### Selecting from crystals that contain lanthanum by elastic constant C11

This entry identifies which of 13 crystals that contain lanthanum has an elastic constant C11 of 100.53 GPa, within 9.00 GPa. It calculates the elastic constant C11 for one candidate at a time with MACE-MPA-0 in MACE 0.3.16.

The table below lists the formation energy for each candidate, taken from earlier calculations.

| candidate | structure | formation energy (eV/atom) |
|---|---|---|
| La2ReO5 | P4/n | −2.99 |
| Sr2LaIrO6 | R-3 | −2.44 |
| LaEuO3 | P3m1 | −3.22 |
| LaAg3Si2 | P6/mmm | −0.12 |
| La2CdS4 | spinel | −1.66 |
| LaRhSb | P-62m | −0.97 |
| LaAlBi2O6 | R3 | −2.26 |
| RbLaHf2O6 | P4/mmm | −3.43 |
| LaTiSO2 | P4/mmm | −2.66 |
| La4ZrSi2O12 | R-3 | −3.32 |
| La2O3 | P-3m1 | −3.60 |
| LaFePtSi2 | I-4m2 | −0.85 |
| La2CuSi | P4/mmm | −0.34 |

The search relies on a trend from earlier results for crystals that contain lanthanum: where the formation energy is higher, the elastic constant C11 is mostly lower. LaRhSb comes first and gives 124.68 GPa. Since the value lies above the target, the search picks LaFePtSi2, whose formation energy of −0.85 eV/atom is higher. It gives 216.48 GPa. Contrary to the rule of thumb, the value for LaFePtSi2 lies further from the target, so other factors besides the formation energy play a part. Since the value lies above the target, the search picks LaAg3Si2, whose formation energy of −0.12 eV/atom is higher. It gives 95.99 GPa. This matches the target of 100.53 GPa, and the search ends after three runs.